Using PBE in FLEUR, we calculate the Fermi velocity of one candidate at a time, looking among 8 crystals with the Heusler structure that contain palladium for one that gives 7.3 ×10⁵ m/s within 0.2 ×10⁵ m/s. For every candidate, the mean atomic mass is already known. The table lists it.

| candidate | mean atomic mass (u) |
|---|---|
| Ni2PdSn | 86 |
| LiAl2Pd | 42 |
| Al2AgPd | 67 |
| LiIn2Pd | 86 |
| ZnAl2Pd | 56 |
| VPd2Pb | 118 |
| Al2CdPd | 68 |
| Ga2AuPd | 111 |

Earlier results tell us something helpful about crystals with the Heusler structure that contain palladium: those with a higher mean atomic mass mostly have a lower Fermi velocity. We let this guide the search. We start with LiAl2Pd. The calculation gives 10.7 ×10⁵ m/s. We are above the target, so we go to Al2CdPd, whose mean atomic mass of 68 u is higher. This gives 7.1 ×10⁵ m/s. This lies within the tolerance, so the search ends with this crystal.